The target is a mean nearest-neighbour distance of 2.7155 Å for Al7Ni (I4/mmm), with an accepted deviation of 0.0020 Å. The required biaxial strain in the (001) plane is found from a series of PBEsol calculations in the unnamed code. No setting other than 0, +1.2, +2.4 and +3.6 % can be used in a run.

At +1.2 %, a value of 2.7080 Å is obtained in the first run. So far the result is too low. It is known that stretching a crystal usually moves its atoms apart. The search is therefore moved to +2.4 %, and 2.7202 Å is obtained. No setting meets the tolerance. The target of 2.7155 Å lies between the results for the neighbouring settings +1.2 % and +2.4 %, but neither result is close enough. The closest is +2.4 %, with 2.7202 Å. A straight line between the two results reaches the target at about +1.9 %.